The task is to find, among 12 crystals of two elements, one with an elastic constant C44 of 164.67 GPa, within 2.00 GPa. Candidates are calculated one after another with RPBE in GPAW.

For each candidate, the volume per atom is available from earlier calculations:

| candidate | volume per atom (Å³) |
|---|---|
| HfPt (CsCl type) | 18.884 |
| SiGe (zinc blende) | 22.577 |
| Si3As4 (P-43m) | 22.756 |
| LaP (rock salt) | 28.399 |
| ScN (rock salt) | 11.684 |
| TaC (zinc blende) | 14.322 |
| Ge3As4 (P-43m) | 24.885 |
| SnO2 (rutile) | 12.781 |
| GaP (Pa-3) | 20.039 |
| ScPt (CsCl type) | 18.409 |
| ScGa (CsCl type) | 19.509 |
| InAs (rock salt) | 24.327 |

Among crystals of two elements, a larger volume per atom has mostly gone with a lower elastic constant C44 in earlier results. This guides which candidate to try next.

We start with HfPt, which gives 45.94 GPa. The value is too low. SnO2, whose volume per atom is smaller at 12.781 Å³, comes next and gives 83.32 GPa. Because the last result is too low, the next choice is ScN, a crystal with a smaller volume per atom (11.684 Å³). It gives 164.73 GPa. This matches the target of 164.67 GPa within the tolerance, so this crystal is the one we were looking for, found after three runs.